Strain along [1-100] under uniaxial stress needed for a chosen mean nearest-neighbour distance in LiNbO3 (R-3c)

The mean nearest-neighbour distance of LiNbO3 (R-3c) should come to 1.9777 Å, give or take 0.0004 Å. We vary the strain along [1-100] under uniaxial stress and compute the mean nearest-neighbour distance with PBEsol in VASP. The search is limited to 0, +1, +2 and +3 %. Runs at other settings are not possible.

The first run, at 0 %, gives 1.9723 Å.

The value so far is too low. Since stretching a crystal usually moves its atoms apart, the next setting is +2 %. It gives 1.9795 Å.

The results at 0 % and +2 % bracket the target. The run at +1 %, in between, gives 1.9777 Å.

That is close enough to 1.9777 Å. The search stops after three runs.